The question is at which biaxial strain in the (110) plane the product of resistivity and mean free path of LiAg (CsCl type) reaches 9.499 ×10⁻¹⁶ Ω m², within 0.010 ×10⁻¹⁶ Ω m². I answer it with PBEsol calculations in the unnamed plane-wave code. The settings open to me are -1, 0, +1 and +2 %. Nothing in between can be run.

At 0 % the result is 9.318 ×10⁻¹⁶ Ω m². Too low. A single run gives no direction, so I added a run at +2 % and got 9.504 ×10⁻¹⁶ Ω m². That meets the target within tolerance. I ended the search after two runs. By interpolation, the setting for exactly 9.499 ×10⁻¹⁶ Ω m² is close to +1.95 %.